This search looks for the share of Sb replaced by Ge that brings the lattice parameter a of Al3InSb4 (P-43m) to 6.192 Å (tolerance 0.005 Å). Calculations use PBEsol in VASP. The available settings are limited to 0, 6.25, 12.5 and 25 %, and the answer must be sought among these.

Starting point 6.25 %, result 6.222 Å. Too high so far. To see which direction helps, a second run at 12.5 %: 6.195 Å. This falls within the tolerance of the target, and the search ends after two runs.